This section shows how the pressure needed for a density of 3.794 g/cm³ in Si6Ge5C (P3m1) can be found by calculation. We accept a deviation of 0.010 g/cm³ and use GFN1-xTB in tblite 0.8.0. In the present case, a calculation can be run at 0, 2, 4 and 6 GPa only.

A first calculation is made at 0 GPa. The result is 3.592 g/cm³.

The value so far is too low. We know that pressure raises the density, so the next setting to try is 2 GPa. It gives 3.661 g/cm³.

A straight line through the last two results reaches the target at about 5.9 GPa. The nearest available setting is 6 GPa, which gives 3.801 g/cm³.

This is within the tolerance of the target, so the search ends here after three runs.